The question here is at which share of Ir replaced by Co the lattice parameter a of IrMo (Pmma) reaches 4.2125 Å, within 0.0100 Å. Calculations with SevenNet-0 in SevenNet are used to answer it. Only the settings 0, 37.5, 62.5, 75 and 100 % were available for the runs.

With 37.5 % as the first setting, the result is 4.4070 Å.

This is too high, and a single run does not show which way to go, so a second run is made at 75 %. It gives 4.3002 Å.

The last step went the right way but not far enough, so the next run is at 100 %, further on. It gives 4.2136 Å.

Here the tolerance is met, and the search stops after three runs in total.